Task: find which of 10 crystals that contain gallium has a minimum direct gap of 0.55 eV, within 0.10 eV. Minimum direct gap is calculated one candidate at a time with revTPSS in VASP. Crystal structures were relaxed beforehand with PBEsol.

Known mean atomic mass for all candidates is listed below.

| candidate | structure | mean atomic mass (u) |
|---|---|---|
| GaAlSb2 | P3m1 | 85.1 |
| Ga2AsN | Cm | 57.1 |
| AlGaIn2P4 | Pm | 56.3 |
| GaIn2B3N6 | Cm | 34.7 |
| Ga2AsP | P-4m2 | 61.3 |
| AlGa4As2P3 | Cm | 54.9 |
| GaInO3 | R3c | 46.5 |
| GaIn3AsP3 | Pmm2 | 72.8 |
| GaBiO3 | R-3 | 65.3 |
| Lu2AlGaO6 | C2/m | 54.3 |

Earlier results for crystals that contain gallium mostly pair a higher mean atomic mass with a smaller minimum direct gap. The next candidate is chosen on that basis. GaIn2B3N6 is calculated first and gives 1.41 eV. GaInO3 follows, chosen for its higher mean atomic mass of 46.5 u. Result: 1.83 eV. For GaInO3, the result departs from the target despite its mean atomic mass. The search goes on. To bring the value down, Ga2AsP (mean atomic mass 61.3 u, so higher) is tried: 1.29 eV. A straight line through the last two results puts the target at a mean atomic mass of about 81.6 u. Closest among those left is GaAlSb2 (85.1 u), which gives 0.43 eV. To raise the value, GaIn3AsP3 (mean atomic mass 72.8 u, so lower) is tried: 0.59 eV. That meets the target within the tolerance. This crystal is the one sought, and the search ends here.